The density of CuAuSn2 (R3) should come to 9.94 g/cm³ (tolerance 0.06 g/cm³). The share of Au replaced by Pd is varied, and each setting is calculated with r2SCAN in VASP. We can set up runs at 0, 33.3, 66.7 and 100 % and at no other setting.

Run 1, at 100 %, yields 8.68 g/cm³.
Too low on the first run, which already used an extreme setting. The remaining choices all lie on one side. Trying 33.3 %: 9.54 g/cm³.
On a linear estimate the target lies at about 2 %. The closest setting that can be run is 0 %: 9.91 g/cm³.
That is within the tolerance of the target, so the search stops here.